This section seeks the thickness of a film with (010) faces that brings the electron affinity of Sc2TeS2 (Immm) to 3.44 eV within 0.02 eV, using a series of EV93 calculations in VASP. The geometries were not optimised in this step, having previously been relaxed with HSE06. The set of settings at which calculations were possible is limited to 5.1, 7.6, 10.1 and 12.6 Å.

Calculated at 7.6 Å, the value is 3.69 eV.

The result exceeds the target, but one run alone does not show which way to move. A second run at 5.1 Å gives 3.45 eV. This lies within the tolerance around the target of 3.44 eV, and the search ends after two runs.